This entry follows a search through 11 crystals of space group R3 for a minimum direct gap of 3.0 eV, within 0.1 eV. Each candidate is calculated in turn with r2SCAN, using VASP.

Earlier calculations give the volume per atom of each candidate, listed below.

```
candidate   volume per atom (Å³)
LuAlGa2O6                   10.3
Na2TaNbSe6                  24.8
Ag6AsPS6                    21.4
Hf3Si3N8                    11.6
Nb2PbO6                     13.9
Ga7As6P                     22.4
Si13Ge                      20.3
NaNb2AgO6                   12.1
Cr4Se3S3                    18.6
BaScNbPbO6                  13.8
Ga2BN3                       9.4
```

In earlier results for crystals of space group R3, the ones with a larger volume per atom have mostly had a smaller minimum direct gap. We use this to pick the next candidate. First up is Na2TaNbSe6. Its minimum direct gap comes out at 1.0 eV. That is too low, so next comes a crystal with a smaller volume per atom: Nb2PbO6, at 13.9 Å³. It gives 3.0 eV. So this is the crystal we were looking for.